## Setting the band gap of TiSiC2 (P3m1) by biaxial strain in the (0001) plane

At what biaxial strain in the (0001) plane does the band gap of TiSiC2 (P3m1) reach 1.033 eV, within 0.004 eV? Calculations with LDA in FLEUR answer this. Before these calculations, each structure was relaxed with PBE. Only -2.4, -1.2, 0, +1.2 and +2.4 % are open to calculation.

We start at 0 % and get 1.021 eV.

The result lies below the target. Which way to move is not yet clear, so a second run follows at −2.4 %. It gives 0.753 eV.

That step made the result worse. Going the other way, to +2.4 %, gives 1.082 eV.

Assuming a straight line through the last two runs, the target falls at about +1.7 %. The nearest setting, +1.2 %, gives 1.042 eV.

The search ends without a match. The target, 1.033 eV, lies between the results for 0 % and +1.2 %, and both miss the tolerance. Closest: +1.2 %, giving 1.042 eV. Linear interpolation puts the target near +0.7 %.